At which biaxial strain in its plane does the ionisation energy of Bi5SbTe9 (single layer) reach 5.432 eV, within 0.006 eV? This is answered here by calculations with LDA in GPAW 26.7.0. The crystal structures were relaxed beforehand with PBEsol, a different method from the one used for the values here. For this question, results exist at -1, -0.5, 0, +0.5 and +1 % only.

The search starts at 0 %, and the value there is 5.461 eV.
That lies too high. To learn which way the value moves, a second run is made at -0.5 %. It gives 5.433 eV.
Since this lies within the tolerance, the search is finished.